### The density of MgZnCdO3 (P-3m1) as a function of biaxial strain in the (11-20) plane

For MgZnCdO3 (P-3m1), the biaxial strain in the (11-20) plane is sought at which the density equals 6.10 g/cm³ within a tolerance of 0.01 g/cm³. The density is calculated with SevenNet-l3i5 using SevenNet 0.13.0. Calculations are available only at -2, -1, 0, +1 and +2 %.

The search begins at 0 %, where the result is 6.24 g/cm³.

Stretching a crystal usually lowers its density, as is known. As the value so far is too high, the search continues with +2 %, which produces 6.10 g/cm³. The result meets the target of 6.10 g/cm³ within the tolerance, so the search stops after two runs.